Which of 13 crystals that contain gallium has a minimum direct gap of 3.010 eV, within 0.090 eV? Candidates were calculated one at a time using HSE06@PBE in GPAW 26.7.0. Before these calculations, all structures were relaxed with PBE+D3(BJ).

For all candidates, the mean atomic mass was available beforehand, as listed below.

```
candidate      structure  mean atomic mass (u)
Ga2In2TeS3            Cm                 74.11
GaIn5Se5S           P3m1                 89.23
GaIn5Se6              Cm                 93.14
Ga6In6TeSe9S2       P31m                 83.74
GaIn5Te2Se4           Cm                101.24
ZnGa2S4            P-42m                 47.58
Ga5In3TeSe7           Cm                 85.84
Ga2In2TeSe3           Cm                 91.70
Ga3AlN4            P-6m2                 36.52
GaIn3Se4              Pm                 91.26
Ga4In4Se7S          P3m1                 82.69
Al3GaB4N8           Pmm2                 19.12
Ga2B4P3N3           Amm2                 26.47
```

Earlier results for crystals that contain gallium showed that those with a higher mean atomic mass mostly had a smaller minimum direct gap. This trend was used to choose the next candidate.

1. Run one was done for Al3GaB4N8 and gave 3.713 eV.
2. Since the value exceeded the target, Ga3AlN4 was chosen for its higher mean atomic mass of 36.52 u. The result was 2.957 eV.

This crystal matched the requirement, and the search ended after two runs.